Search over biaxial strain in the (001) plane for a set density in Ti2N (rutile)

For Ti2N (rutile), the question is which biaxial strain in the (001) plane gives a density of 4.93 g/cm³, to within 0.01 g/cm³. It is answered with GFN1-xTB calculations in tblite. The choice of setting is confined to -2.4, -1.6, -0.8 and 0 %.

First run: 4.98 g/cm³ at -0.8 %.

With the result too high and given that stretching a crystal usually lowers its density, the search moves to 0 %: 4.93 g/cm³.

That is close enough to 4.93 g/cm³, and the search finishes here.